The aim was to find the pressure at which YScInN3 (C2/m) attained a density of 6.48 g/cm³ within 0.03 g/cm³. Calculations were performed with PET-MAD-S 1.6 in UPET. Only the settings 0, 4, 8, 12 and 16 GPa were available for the calculations.

We started at 12 GPa and obtained 6.61 g/cm³. It is known that pressure raises the density. As the current value was too high, 8 GPa was tried next and yielded 6.49 g/cm³. This met the target of 6.48 g/cm³ within the tolerance, completing the search after two runs.